# Identification of a crystal with a given electron affinity among films with (0001) faces

This entry searches 14 films with (0001) faces for an electron affinity of 5.55 eV, allowing a deviation of 0.20 eV. Each candidate is calculated separately with LDA in VASP 6.6.1. Listed below is the band gap of each candidate, as found in earlier calculations.

| candidate | crystal structure | film | band gap (eV) |
|---|---|---|---|
| GeO2(0001) | P3_221 | 7.5 Å | 2.86 |
| CdSnO3(0001) | – | 15 Å, Cd at the surface | 1.54 |
| Gd2O3(0001) | P-3m1 | 11.5 Å | 2.76 |
| KLiNb2O6(0001) | – | 9 Å, K at the surface | 3.23 |
| SrCd2Sn3O9(0001) | – | 15 Å, Sr at the surface | 1.71 |
| In2S3(0001) | R-3c | 11.6 Å | 0.75 |
| GaInO3(0001) | R-3 | 9.3 Å | 1.94 |
| Si15As2N18(0001) | – | 7 Å, As at the surface | 1.17 |
| La2O3(0001) | P-3m1 | 5.9 Å | 3.88 |
| GeS2(0001) | P3_221 | 9.2 Å | 1.34 |
| MgCd2Sn3O9(0001) | – | 15 Å, Mg at the surface | 1.69 |
| Si3N4(0001) | P6_3/m | 5.8 Å | 2.28 |
| Al2O3(0001) | R-3c | 12.9 Å | 4.83 |
| SiSn(0001) | R-3m | 13.7 Å, H-capped | 0.54 |

Within films with (0001) faces, earlier calculations show that a smaller electron affinity mostly accompanies a larger band gap. Candidates are chosen with this in mind.

1. The search begins with GaInO3(0001). Its electron affinity is calculated to be 4.66 eV.
2. A smaller band gap is called for, as the last value was too low. For GeS2(0001), with a band gap of 1.34 eV, the calculation gives 5.43 eV.

This crystal is the one sought, and the search concludes after two runs.